To find the strain along [110] under uniaxial stress for which the extinction coefficient at 193 nm of Ba2SnO4 (I4/mmm) equals 0.81 within 0.01, we run a series of r2SCAN calculations in VASP. Runs are only possible at the following settings: -1, 0, +1 and +2 %.

The first run, at 0 %, gives 0.74.

That falls short of the target, but with one point we cannot say which way to move. A run at +1 % gives 0.80.

With the result inside the tolerance around the target of 0.81, the search is complete.